Target: a shortest interatomic distance of 2.864 Å for CsPbBr3 (cubic perovskite), within 0.004 Å. Parameter: isotropic strain. Method: PBEsol in the unnamed plane-wave code. Runs are limited to -3, -2.4, -1.8, -1.2, -0.6 and 0 %.

At -0.6 %, the calculated value is 2.918 Å. The current result is too high. Since stretching the lattice lengthens the bonds, the next run uses -1.8 %, on the side this indicates. It gives 2.883 Å. The linear estimate is -2.45 %. The next run is therefore at -2.4 %, and it gives 2.866 Å. This is within the tolerance, and the search ends.